Target electronic permittivity in crystals that contain magnesium

The task is to find, among 10 crystals that contain magnesium, one with an electronic permittivity of 9.5, within 0.2. Candidates are calculated one by one with PBEsol in Quantum ESPRESSO. The minimum direct gap of every candidate has been calculated before. These values appear in the table.

| candidate | structure | minimum direct gap (eV) |
|---|---|---|
| Mg3H3N | Pm-3m | 3.488 |
| CaMgTe2 | P3m1 | 2.292 |
| CaMgC2O6 | R-3 | 5.475 |
| RbMgHBr2 | Pmmm | 4.015 |
| LiMgP | half-Heusler | 2.426 |
| MgPbS2 | Pmmn | 1.442 |
| MgSe2 | Pa-3 | 1.756 |
| MgAl2GeN4 | I-4 | 2.995 |
| MgBeSe2 | P3m1 | 2.558 |
| MgO | P4_2/mnm | 3.391 |

Earlier results for crystals that contain magnesium show that a larger minimum direct gap mostly goes with a lower electronic permittivity. This guides the choice among these candidates.

The search begins with LiMgP. The result is 7.0. Below target. We move to a smaller minimum direct gap and calculate MgPbS2, at 1.442 eV. This gives 9.6. Its result lies within the tolerance of the target value, 9.5. This crystal is the one sought.